At which biaxial strain in the (0001) plane does the density of InAlN2 (P3m1) come to 5.323 g/cm³, within 0.006 g/cm³? This is answered with LAK in VASP 6.6.1. Values can be obtained at -0.5, 0, +0.5 and +1 %, but not in between.

At -0.5 %, the first run gives 5.360 g/cm³.

So far the value is too high. It is known that stretching a crystal usually lowers its density. The search therefore moves to +0.5 %, which gives 5.283 g/cm³.

A straight line through the last two runs reaches the target at about -0.02 %. The nearest setting available is 0 %. It gives 5.321 g/cm³.

This meets the target of 5.323 g/cm³ within the tolerance. The search is complete.